Among 10 crystals that contain cobalt, one with a band gap on the k-point mesh within 0.1 eV of 0.5 eV is sought. Calculations with PBE+U in VASP are run for one candidate at a time. A gap below 0.1 eV counts as zero. Already available for all candidates is the mean atomic mass, given in this table.

```
candidate	mean atomic mass (u)
Ba3CoIr2O9 (P6_3/mmc)	66.6
NdCoSeO6 (P-31c)	42.0
LiCoGe2O6 (C2/c)	30.7
CsMnCoF6 (Imma)	40.1
Ba5Co2SbO10 (P1)	60.3
MgMn2Co2O8 (Imm2)	29.2
Cs2MnCo2O4 (Cc)	55.8
K2VCoF8 (Cmme)	28.3
CsCrCoO4 (Pmmn)	44.0
Cs3Rb3CoO4 (P6_3mc)	70.7
```

Earlier results for crystals that contain cobalt show that those with a higher mean atomic mass mostly have a smaller band gap on the k-point mesh. This guides the choice of candidates.

A first calculation for NdCoSeO6 yields a band gap on the k-point mesh of 2.4 eV.

Since the value is above the target, a candidate with a higher mean atomic mass is chosen: Cs3Rb3CoO4, at 70.7 u. Its result is 0.5 eV.

That makes it the crystal sought, and the search stops after two runs.